Which of 16 crystals that contain bismuth reaches a Debye temperature of 91.73 K, within 10.00 K? To answer this, I computed the Debye temperature of one candidate at a time with PET-MAD-S 1.6 in UPET.

I list below the mean atomic mass of each candidate, which is known in advance.

| candidate | structure | mean atomic mass (u) |
|---|---|---|
| BaHfBiAs | R3m | 150 |
| GaInBiP | P3m1 | 106 |
| ScAg3Bi2Se6 | P-3m1 | 105 |
| Mg4Bi2O9 | P-3c1 | 44 |
| YPdBi | half-Heusler | 135 |
| Pt2BiN3 | P2_1 | 107 |
| HgGeBi2 | P3m1 | 173 |
| BaBi2 | P6/mmm | 185 |
| NaMgBi | P4/nmm | 85 |
| IrBiS | Pmn2_1 | 144 |
| GaBiN2 | R-3m | 77 |
| TaNb5Bi6 | Cm | 158 |
| Ga2InBi2As | I-4m2 | 125 |
| Sc2BiF9 | Cmmm | 39 |
| GaBBi2 | P3m1 | 125 |
| HgPbBi2 | P3m1 | 206 |

Earlier results for crystals that contain bismuth show that those with a higher mean atomic mass mostly have a lower Debye temperature. I used this trend to guide the choice of candidates. I began with Pt2BiN3 and found a Debye temperature of 234.75 K. That is too high. Moving to a higher mean atomic mass, I calculated HgGeBi2, whose mean atomic mass is 173 u, and found 101.09 K. With this result inside the tolerance, I identified this crystal as the one sought.